Among 12 crystals that contain strontium, the workflow seeks one with an elastic constant C12 within 4.0 GPa of 130.3 GPa, calculating the elastic constant C12 with PBEsol in VASP for one candidate at a time. The formation energy of every candidate is known from earlier calculations and is listed below.

| candidate | structure | formation energy (eV/atom) |
|---|---|---|
| Sr2HfTiO6 | P4/mmm | -3.365 |
| SrTaNO2 | P4mm | -2.474 |
| SrF2 | fluorite | -3.964 |
| Sr3SiO | Pm-3m | -1.374 |
| SrPbO3 | cubic perovskite | -1.696 |
| SrRuO3 | cubic perovskite | -1.881 |
| SrCu2Ge2 | I4/mmm | -0.407 |
| Sr6TiO8 | Fm-3m | -2.928 |
| SrMgTi2O6 | Fm-3m | -2.951 |
| BaSrSn | half-Heusler | -0.588 |
| Sr2TiPbO6 | Fm-3m | -2.483 |
| SrSn2PbO6 | P4/mmm | -1.882 |

For crystals that contain strontium, the elastic constant C12 is mostly lower where the formation energy is higher, according to earlier results. The next candidate is chosen on this basis.

Run 1: SrRuO3, giving 117.9 GPa.

Too low. A candidate with a lower formation energy is next, SrTaNO2 (-2.474 eV/atom), which gives 99.0 GPa.

The step to SrTaNO2 led away from the target, which shows that formation energy is only a rough guide. The search proceeds. To raise the result, Sr2HfTiO6 is tried, with a lower formation energy of -3.365 eV/atom. It gives 129.1 GPa.

This crystal is the one sought, and the search ends.